Target: a volume per atom of 20.013 Å³, within 0.600 Å³. Candidates: 12 crystals of the NiAs type. Method: WC in GPAW 26.7.0, one calculation at a time.

The mean atomic mass of each candidate is already known:

```json
[
  {"candidate": "NbS", "mean atomic mass (u)": 62.48},
  {"candidate": "LiCl", "mean atomic mass (u)": 21.20},
  {"candidate": "GeC", "mean atomic mass (u)": 42.32},
  {"candidate": "NbAs", "mean atomic mass (u)": 83.91},
  {"candidate": "AuSn", "mean atomic mass (u)": 157.84},
  {"candidate": "NbN", "mean atomic mass (u)": 53.46},
  {"candidate": "PtSn", "mean atomic mass (u)": 156.90},
  {"candidate": "AuBi", "mean atomic mass (u)": 202.97},
  {"candidate": "PdSe", "mean atomic mass (u)": 92.70},
  {"candidate": "PbTe", "mean atomic mass (u)": 167.40},
  {"candidate": "AuSi", "mean atomic mass (u)": 112.53},
  {"candidate": "NiAs", "mean atomic mass (u)": 66.81}
]
```

Among crystals of the NiAs type, earlier results link the two properties. When the mean atomic mass is higher, the volume per atom is mostly larger. The choice follows this. For NbN, the first candidate, the calculation gives 10.417 Å³. Since the result is too low, the next candidate has a higher mean atomic mass. This is PtSn, with 156.90 u. Its result: 20.116 Å³. This crystal matches the target 20.013 Å³. The search stops after two runs.